## The change in volume per atom as a search criterion across point defects in crystals that contain nitrogen

Target: a change in volume per atom of 5.91 %, within 0.80 %. Candidates: 14 point defects in crystals that contain nitrogen. Method: PBE in VASP 6.6.1, one candidate per run. Known values of distance to the site's neighbours from earlier calculations:

\begin{tabular}{lrrr}
\hline
candidate & crystal structure & defect & mean distance to neighbours (Å) \\
\hline
Ga2AsN & P3m1 & O-doped, cell of 32 atoms & 2.076 \\
TiMo3N4 & P-6m2 & O-doped, +1.5\% biaxial strain in the (0001) plane, cell of 32 atoms & 2.275 \\
YAlInN3 & P3m1 & Si-doped, cell of 24 atoms & 2.634 \\
AlGa3AsN3 & P3m1 & C-doped, cell of 32 atoms & 1.981 \\
Sc2GaN3 & Immm & 16.7\% Si & 2.730 \\
Mg2Mn2N & Cmmm & Cu-doped, cell of 30 atoms & 2.882 \\
Al4PN3 & Pm & O-doped, +1.5\% biaxial strain in the (001) plane, cell of 32 atoms & 2.046 \\
ZrHfTiN3 & P3m1 & Bi-doped, cell of 24 atoms & 2.415 \\
Hf2CN & P4/mmm & 25\% S & 2.462 \\
Zr3Si3N8 & R3 & B-doped, cell of 28 atoms & 1.728 \\
AlN & wurtzite & S-doped, cell of 48 atoms & 2.252 \\
GaInN2 & Pmn2\_1 & 25\% S & 2.465 \\
Al2GaInN4 & P-42m & Mg-doped, cell of 32 atoms & 2.059 \\
Zr2CN & R-3m & 14.3\% B & 2.352 \\
\hline
\end{tabular}

In earlier results for point defects in crystals that contain nitrogen, a larger change in volume per atom mostly comes with a larger distance to the site's neighbours. Candidates are chosen with this in mind.

For GaInN2 with 25% S, the first candidate, the change in volume per atom is 19.29 %.

Too high, so a crystal with a smaller distance to the site's neighbours is tried: C-doped AlGa3AsN3, at 1.981 Å, which gives −0.40 %.

By a straight line through the last two points, the target lies near a distance to the site's neighbours of 2.136 Å. We take O-doped Ga2AsN, with 2.076 Å, and obtain −5.26 %.

The value for O-doped Ga2AsN moved away from the target. Thus distance to the site's neighbours is not the only factor. We go on. Since the value is too low, we try Hf2CN with 25% S. Its distance to the site's neighbours of 2.462 Å is larger. The result is 5.62 %.

The tolerance is met. The search is complete after four runs.